### Biaxial strain in the (0001) plane as a handle on the volume per atom of Mo2TeSeS2 (P3m1)

In this exercise, the biaxial strain in the (0001) plane is varied until the volume per atom of Mo2TeSeS2 (P3m1) lies within 0.09 Å³ of 20.04 Å³. The volume per atom is calculated with LDA in SIESTA. For this exercise, the available settings are limited to -3, -1.5, 0, +1.5 and +3 %.

Starting at −1.5 %, the result is 18.67 Å³.

So far the result is too low, and it is known that stretching a crystal usually gives it more volume. The search therefore continues with 0 % and obtains 19.11 Å³.

A straight line through the last two runs reaches the target at about +3.2 %. The nearest available setting is +3 %, which gives 20.00 Å³.

This result lies within the tolerance, and the search ends here.